Among point defects in crystals that contain germanium, a crystal with the wanted maximum gap near the Fermi level

Which of 13 point defects in crystals that contain germanium has a maximum gap near the Fermi level of 2.642 eV, within 0.200 eV? To answer this, we run r2SCAN calculations in the unnamed code, one candidate at a time.

The following table shows the change in volume per atom of the candidates, which earlier calculations provide.

```
candidate    crystal structure                      defect  change in volume (%)
K2GeAs2                   Ibam  Sn-doped, cell of 30 atoms                 2.144
Ge                     diamond  Re-doped, cell of 32 atoms                 0.013
GeO2                    P3_121                    2.08% Se                 2.662
Si5GeN8                     Pm   O-doped, cell of 28 atoms                 1.920
Si2Ge3Sn                    Cm   P-doped, cell of 36 atoms                -0.837
Sc2GeTe2Se2               Imm2                      25% As                 0.409
GeSnSeS3                    P1  Br-doped, cell of 36 atoms                 2.203
CdGeAs2                  I-42d   B-doped, cell of 32 atoms                -3.189
Si2GeO6                     C2                    12.5% Ga                 1.815
ZnAg2GeTe4                 I-4  Si-doped, cell of 32 atoms                -0.527
ZrGeO4                  P4/nbm  In-doped, cell of 24 atoms                 4.239
Al6Ge5                    R-3c  Ga-doped, cell of 66 atoms                -0.007
Zr3GeO8                   Cmmm  Sb-doped, cell of 48 atoms                 0.073
```

Earlier results for point defects in crystals that contain germanium show that those with a larger change in volume per atom mostly have a larger maximum gap near the Fermi level. I use this to guide the choice.

For the first candidate, Re-doped Ge, we obtain 0.271 eV. Because the result is too low, we move to a larger change in volume per atom and choose GeO2 with 2.08% Se (2.662 %). Its result is 2.578 eV. This matches 2.642 eV within the tolerance, so the search ends here after two runs.